The question is which of 13 arsenic-doped crystals has a change in volume per atom within 0.2 % of 3.8 %. SevenNet-l3i5 calculations in SevenNet 0.13.0 are done for one candidate at a time. From earlier calculations, the distance to the site's neighbours of each candidate is known. The values are given in the following table.

```
candidate   crystal structure                      defect  mean distance to neighbours (Å)
Cd2HgSe3                I-4m2  As-doped, cell of 30 atoms                           2.6105
BN                zinc blende  As-doped, cell of 54 atoms                           1.9300
Zn6Te2SeS3               P3m1  As-doped, cell of 36 atoms                           2.4202
ZnCd2HgTe4               P3m1  As-doped, cell of 32 atoms                           2.5757
MgCN2                    R-3m  As-doped, cell of 64 atoms                           1.7672
Si5C                     P3m1  As-doped, cell of 24 atoms                           2.3859
BeSe              zinc blende  As-doped, cell of 54 atoms                           2.2571
Si7Ge9                   P3m1  As-doped, cell of 48 atoms                           2.5228
SnPbTeS                   R3m  As-doped, cell of 28 atoms                           3.0596
Si4GeSn3                   Cm  As-doped, cell of 32 atoms                           2.5370
NaLi2PS4                  I-4  As-doped, cell of 32 atoms                           2.3860
Mg2Zn2SeS3               P3m1  As-doped, cell of 32 atoms                           2.3852
TaSi4C5                   R3m  As-doped, cell of 40 atoms                           2.2771
```

The choice was guided by earlier results for arsenic-doped crystals, in which a larger distance to the site's neighbours mostly comes with a smaller change in volume per atom.

For the first candidate, As-doped SnPbTeS, the result is -1.3 %.

The value is under the target. Next is As-doped BN, whose distance to the site's neighbours is smaller, at 1.9300 Å. The result is 3.7 %.

The search ends here, as this crystal fits the target. In total, two runs were made.